For Sr2TaBiO6 (Pmm2), we search for the pressure at which the mean nearest-neighbour distance equals 2.067 Å within 0.001 Å. All runs use LDA in SIESTA 5.4.2. Only 0, 2, 4 and 6 GPa are available as settings for the runs.

The first run, at 0 GPa, gives 2.080 Å. We know that pressure usually brings the atoms closer together. With the current value too high, this points to 2 GPa, which yields 2.076 Å. The last two runs, joined by a straight line, reach the target near 6.5 GPa. The run at 6 GPa, the nearest setting, returns 2.067 Å. This matches the target 2.067 Å within the tolerance, so no further run is needed. The search uses three runs.